At which thickness of a film with (100) faces does the surface energy of TiNiSi2 (Pmn2_1) reach 1.60 J/m², within 0.01 J/m²? Calculations with PBEsol in VASP 6.6.1 answer this. Runs can only be done at 3.8, 5.7, 7.6 and 9.5 Å. Nothing in between is available.

We start at 7.6 Å and obtain 1.63 J/m². With the value too high and no trend from one run, the next calculation at 9.5 Å gives 1.60 J/m². This meets the tolerance, which ends the search after two runs.